The question is which of 15 crystals that contain hafnium has a maximum zone-centre phonon frequency without LO shift of 497.2 cm⁻¹, within 20.0 cm⁻¹. The maximum zone-centre phonon frequency without LO shift is calculated for one candidate at a time with MACE-MPA-0 in MACE. From earlier calculations, mean nearest-neighbour distance is available for every candidate and is given in the table below.

| candidate | mean nearest-neighbour distance (Å) |
|---|---|
| HfTiSi4 (F222) | 2.601 |
| HfTaC2 (P2/m) | 2.259 |
| ZrHfTiO6 (P3m1) | 2.128 |
| BaCaHf2O6 (I-42m) | 2.204 |
| ThHf2O6 (C2/m) | 2.069 |
| HfAu2PbO4 (P-3m1) | 2.102 |
| HfZn5Ni (P4/mmm) | 2.569 |
| ZrHfTa2O8 (Pmmm) | 2.057 |
| Lu2MgHfO6 (R3) | 2.091 |
| ZrHf2Cr2N5 (R3m) | 2.174 |
| Hf3CN2 (P-3m1) | 2.273 |
| Hf5InN6 (C2/m) | 2.266 |
| MgHfCu2O4 (P-3m1) | 1.884 |
| HfPt (CsCl type) | 2.887 |
| HfTa2NbAl2Co6 (P3m1) | 2.505 |

For crystals that contain hafnium, earlier results show that a larger mean nearest-neighbour distance mostly goes with a lower maximum zone-centre phonon frequency without LO shift. This was used to guide the choice.

A first calculation for ThHf2O6 yields 668.8 cm⁻¹. This is too high, so a crystal with a larger mean nearest-neighbour distance is taken next: Hf3CN2, with a mean nearest-neighbour distance of 2.273 Å. It gives 509.7 cm⁻¹. This is therefore the crystal that was being looked for, with the target of 497.2 cm⁻¹ met within tolerance.